Calculations with HSE06@PBE in GPAW were run to find the pressure that brings the band gap of CsRbPtCl6 (F-43m) to 2.934 eV, within 0.030 eV. The crystal structures were relaxed with PBE before these calculations. Calculations can only be run at 0, 1.5, 3, 4.5 and 6 GPa.

A first run at 0 GPa results in 3.365 eV. A value that is too high, from a first run at an extreme setting, leaves settings on one side only. Next in line was 3 GPa, which gave 3.043 eV. Drawing a straight line through the last two results puts the target near 4.0 GPa, so the next run is at 4.5 GPa. It gives 2.931 eV. With this, the search is complete after three runs.